# Determination of the strain along [010] under uniaxial stress that yields a prescribed minimum direct gap in GaInSeS2 (Cmc2_1)

The strain along [010] under uniaxial stress at which the minimum direct gap of GaInSeS2 (Cmc2_1) reaches 1.104 eV, within 0.004 eV, is sought here by calculations with rVV10 in the unnamed plane-wave code. The settings considered here are restricted to -2.25, -1.5, -0.75 and 0 %.

At -2.25 %, a value of 1.022 eV is obtained. The first calculation used the setting at one end of the range and gave a value below the target. The search was accordingly restricted to the remaining side, where -0.75 % yielded 1.082 eV. A linear estimate from the last two runs places the target near -0.20 %. The closest setting available is 0 %, and it yields 1.103 eV. This lies within the tolerance, and the search was concluded after three runs.